Question: at which biaxial strain in the (001) plane does the mean nearest-neighbour distance of MgCu2SiS4 (I-42m) reach 2.2211 Å, within 0.0005 Å? Calculations with PBEsol in the unnamed plane-wave code answer it. Runs are available only at 0, +0.75, +1.5 and +2.25 %.

The search starts at +2.25 %. The result is 2.2276 Å. The value so far is too high. Since stretching a crystal usually moves its atoms apart, the next setting is +0.75 %. It gives 2.2208 Å. This is within the tolerance. The search ends. By interpolation between runs, the setting for exactly 2.2211 Å is about +0.816 %.